At which pressure does the minimum direct gap of ZnSnO2 (P4mm) reach 2.1 eV, within 0.1 eV? This question is answered by calculations with r2SCAN+D3(BJ) in GPAW 26.7.0. The calculations use structures that had previously been relaxed with PBE+D3(BJ). The setup permits calculations at 0, 2, 4 and 6 GPa, and no other values can be chosen.

The first run, at 6 GPa, gives 1.5 eV. An extreme setting was tried first. Its result falls short of the target, which leaves settings on one side only. Next: 4 GPa, with 1.7 eV. A linear estimate from the last two runs places the target near 0.0 GPa. We therefore run at 0 GPa, the closest setting available, and obtain 2.1 eV. With this value the target of 2.1 eV is met within the tolerance, and the search is finished.